At which strain along [0001] under uniaxial stress does the maximum zone-centre phonon frequency without LO shift of ScTe (NiAs type) come to 182.4 cm⁻¹, within 0.6 cm⁻¹? This is determined below with MACE-MPA-0 in MACE. The settings considered here are restricted to -2.4, -1.2, 0, +1.2 and +2.4 %.

The search is begun at −2.4 %, where 185.0 cm⁻¹ is found. Since the result at the outermost setting already exceeded the target, only settings on one side were left. The calculation was then repeated with 0 %, which gave 180.6 cm⁻¹. A linear estimate from the last two runs places the target near −1.0 %. The closest setting available is −1.2 %, and it yields 183.5 cm⁻¹. The search therefore ends without a suitable setting. Although 182.4 cm⁻¹ is bracketed by the results for −1.2 % and 0 %, neither is close enough. −1.2 % comes nearest, giving 183.5 cm⁻¹. By linear interpolation, the target would be reached at about −0.7 %.